## Search for a target minimum direct gap among crystals of space group R3m

We looked for a minimum direct gap of 3.01 eV, within 0.06 eV, among 10 crystals of space group R3m. One candidate at a time was calculated with r2SCAN+rVV10 in VASP 6.6.1. All structures were first relaxed with PBE+D3(BJ), a method other than the one used here.

Each candidate is listed below with its known mean atomic mass.

| candidate | mean atomic mass (u) |
|---|---|
| Sb2TeSeS | 96.4 |
| RbNaI2O8 | 40.9 |
| SnPbSbP | 119.7 |
| YSb3Te6 | 122.0 |
| ScAsTeSe2 | 81.1 |
| SnPbBiP | 141.5 |
| MoS2 | 53.4 |
| ScSbTe3 | 109.9 |
| BiSb3Te3Se3 | 119.4 |
| SnPbAsP | 108.0 |

Among crystals of space group R3m, a higher mean atomic mass mostly goes with a smaller minimum direct gap, according to earlier results. We use this to guide the search.

The first calculation, for ScAsTeSe2, gave 0.88 eV. Since the value was below the target, we chose a crystal with a lower mean atomic mass. The choice was RbNaI2O8, at 40.9 u, which gave 2.98 eV. It is therefore the crystal that was looked for. The search required two runs.